Finding the pressure that gives BP (zinc blende) a chosen lattice parameter a

This page records a search for the pressure at which the lattice parameter a of BP (zinc blende) comes to 4.467 Å, with a tolerance of 0.003 Å. All runs use LDA in Quantum ESPRESSO 7.5. Any answer must be taken from the settings that can actually be run, which are 0, 2, 4, 6 and 8 GPa.

The first run, at 0 GPa, gives 4.484 Å. So far the result is too high, and we know that pressure usually shortens the lattice parameters. That points to 2 GPa as the next setting. It gives 4.467 Å. The result lies within the tolerance, which ends the search after two runs.